# Pressure required for a target lattice parameter b in Si11Ge3 (Imm2)

This record addresses the following question: at which pressure does the lattice parameter b of Si11Ge3 (Imm2) reach 3.8018 Å, within 0.0040 Å? The answer is determined by calculations with r2SCAN+rVV10 in VASP 6.6.1. Calculations are available only at the following settings: 0, 1.5, 3 and 6 GPa.

Starting at 0 GPa, the value obtained is 3.8753 Å. As pressure usually shortens the lattice parameters, and the value obtained so far was too high, the search continued with 3 GPa. The result was 3.8372 Å. From the last two points, a linear estimate puts the target at roughly 5.8 GPa. The nearest setting is 6 GPa, where the result is 3.8037 Å. This value lies within the tolerance of the target, and the search stops after three runs.